The task is to find the share of Pt replaced by Pd for which the maximum lasting d-shell moment of CrPt3 (Cu3Au type) equals 4.120 μB, allowing 0.040 μB. Runs are done with PBEsol+DMFT in w2dynamics 1.1.5 on the bands of Quantum ESPRESSO 7.5. Before these runs the structures were relaxed with a different method, PBEsol. DMFT describes the paramagnet at 600 K. The available settings are 0, 33.3, 50, 83.3 and 100 %. No runs are possible between or beyond them.

At 50 % the result is 3.645 μB. Since the value is too low and one run cannot show the trend, a run at 33.3 % follows. It gives 3.521 μB. Reversed direction after a step the wrong way. The run at 83.3 % gives 3.953 μB. Moving on in the same direction to 100 %, since the last step fell short, gives 4.143 μB. This is close enough to 4.120 μB, so the search ends here, after four runs. An interpolation between the runs puts the exact value of 4.120 μB at about 98.0 %.